## Screening crystals that contain sulfur for a chosen minimum direct gap

We have 11 crystals that contain sulfur, and we want the one whose minimum direct gap comes to 0.89 eV, give or take 0.10 eV. Each candidate gets its own MS2 calculation in VASP. Before any of this, the structures had already been relaxed with PBEsol. Here is the mean atomic mass of each candidate, known before the search starts.

```json
[
  {"candidate": "Zn4CdS5 (R3m)", "mean atomic mass (u)": 53.42},
  {"candidate": "Sr3GeS (P3m1)", "mean atomic mass (u)": 73.51},
  {"candidate": "MgAg2SiS4 (I-4)", "mean atomic mass (u)": 49.55},
  {"candidate": "RuS2 (Pa-3)", "mean atomic mass (u)": 55.06},
  {"candidate": "SiS2 (I-42d)", "mean atomic mass (u)": 30.74},
  {"candidate": "Mg6TeSeS4 (P3m1)", "mean atomic mass (u)": 40.05},
  {"candidate": "ZnCd2SeS2 (I-4m2)", "mean atomic mass (u)": 72.22},
  {"candidate": "ZnS (P6_3mc)", "mean atomic mass (u)": 48.72},
  {"candidate": "GaInS3 (R32)", "mean atomic mass (u)": 56.14},
  {"candidate": "Na6S2ClO8F (Fm-3m)", "mean atomic mass (u)": 21.36},
  {"candidate": "AlHS2 (Pnma)", "mean atomic mass (u)": 23.03}
]
```

Earlier results give a useful rule for crystals that contain sulfur: where the mean atomic mass is higher, the minimum direct gap is mostly smaller. We let this guide the choice. First up is GaInS3, with a minimum direct gap of 1.14 eV. The result exceeds the target, so a higher mean atomic mass is needed. ZnCd2SeS2 has 72.22 u and gives 1.42 eV. With ZnCd2SeS2 we actually got further from the target, which the rule of thumb didn't predict. Clearly the mean atomic mass doesn't decide everything. Since the result is above the target, Sr3GeS is chosen next for its higher mean atomic mass of 73.51 u. Its result is 0.86 eV. This is the one, so we stop the search here.